For Cd2SeS (P3m1), a density of 4.97 g/cm³ is wanted, with a tolerance of 0.01 g/cm³. The biaxial strain in the (0001) plane is changed from run to run, and the density is calculated each time with SevenNet-l3i5 in SevenNet. For this question, the settings at which runs can be carried out are 0, +0.75, +1.5 and +2.25 %, and no others.

The first run is made at +1.5 %, and a value of 4.89 g/cm³ is obtained. The result obtained so far is too low. This can be corrected by using the fact that stretching a crystal usually lowers its density. On that basis +0.75 % is chosen, giving 4.93 g/cm³. If a straight line is drawn through the last two results, the target is reached at about 0.00 %. The run is made at the nearest available setting, 0 %, and gives 4.97 g/cm³. The difference from the target, 4.97 g/cm³, is now within the tolerance, so the search can be ended.